The aim is to establish, by PET-OMAD-S calculations in UPET, the strain along [1-100] under uniaxial stress at which the volume per atom of SiGe (P3m1) equals 21.206 Å³ to within 0.008 Å³. Calculations can only be run at the following settings: -1.5, -1, -0.5 and 0 %.

We began at -0.5 %, which gives 21.159 Å³. With the current result too low, the search moves to 0 %, because stretching a crystal usually gives it more volume. The new value is 21.211 Å³. That is close enough to the target, and the search stops at this point. Interpolation between the runs suggests that 21.206 Å³ exactly corresponds to about -0.048 %.